The task is to identify, among 14 films that contain indium, a crystal whose band gap equals 0.88 eV within 0.06 eV. Calculations are performed with r2SCAN in the unnamed code for one candidate at a time. The starting point is the mean nearest-neighbour distance of the candidates, taken from earlier calculations and given in the following table.

```
candidate         crystal structure    film  mean nearest-neighbour distance (Å)
In2WO6(001)                P4_2/mnm   4.8 Å                                1.960
InAgSe2(110)                  I-42d   8.8 Å                                2.565
YSc3InN5(110)                  I4mm   4.6 Å                                2.174
ScInCu2O4(11-20)              P-3m1   4.9 Å                                1.875
YScInN3(100)                   Imm2  10.0 Å                                2.161
La2GaIn(110)                 P4/mmm   5.4 Å                                3.296
InN(10-10)                 wurtzite   6.2 Å                                2.070
GaInO3(0001)                    R-3  19.1 Å                                1.981
GaInS3(11-20)                   R3c   9.5 Å                                2.315
InSnBi(100)                    I4mm   9.0 Å                                3.184
Cs6InAs3(010)                P2_1/m  12.9 Å                                3.206
In2Ag(101)                   I4/mcm   8.9 Å                                2.869
InAg2BS4(100)                   I-4   5.5 Å                                2.126
AlGaInP3(010)                  Imm2   5.9 Å                                2.388
```

Among films that contain indium, a larger mean nearest-neighbour distance has in earlier results mostly gone together with a smaller band gap. The search uses this to decide which candidate to try. The search starts with In2Ag(101), whose band gap is calculated to be 0.00 eV. The result is below the target, so we continue with GaInS3(11-20), a candidate with a smaller mean nearest-neighbour distance (2.315 Å), and obtain 1.50 eV. The straight line through the last two results hits the target near 2.544 Å in mean nearest-neighbour distance. Of the crystals left, InAgSe2(110) is nearest, with 2.565 Å. It comes out at 1.44 eV. In total, three runs were carried out, and the search ends without locating the wanted crystal. From the trend in the results and the guiding rule, its mean nearest-neighbour distance ought to lie between 2.565 Å and 2.869 Å, but the remaining candidates all fall outside this window. The nearest value found belongs to InAgSe2(110) and amounts to 1.44 eV.